Searching crystals that contain yttrium for a target mean nearest-neighbour distance

Which of 12 crystals that contain yttrium has a mean nearest-neighbour distance of 2.7660 Å, within 0.0400 Å? The mean nearest-neighbour distance is calculated with PBE in CP2K, one candidate at a time.

The table lists the known mean atomic mass of each candidate.

| candidate | structure | mean atomic mass (u) |
|---|---|---|
| YScInN3 | Imm2 | 48 |
| YCl3 | ReO3 type | 49 |
| Y2Sc3GaN6 | R3 | 39 |
| Y2MgAlIr2 | Pmma | 102 |
| Y2SiGeO7 | Cm | 36 |
| YCu2SiGe | I4mm | 63 |
| YNi2Ge2 | I4/mmm | 70 |
| YN | P6_3/mmc | 51 |
| Y3Ga2InN6 | Cm | 50 |
| LiYSeO | P3m1 | 48 |
| LiYS2 | R-3m | 40 |
| YC2 | I4/mmm | 38 |

The choice draws on earlier results for crystals that contain yttrium: there, a higher mean atomic mass usually comes with a larger mean nearest-neighbour distance. Candidate one is YC2, at 1.6813 Å. This is too low, so the next candidate has a higher mean atomic mass: Y2MgAlIr2, at 102 u. It gives 2.7900 Å. With this result, the crystal sought is found after two runs.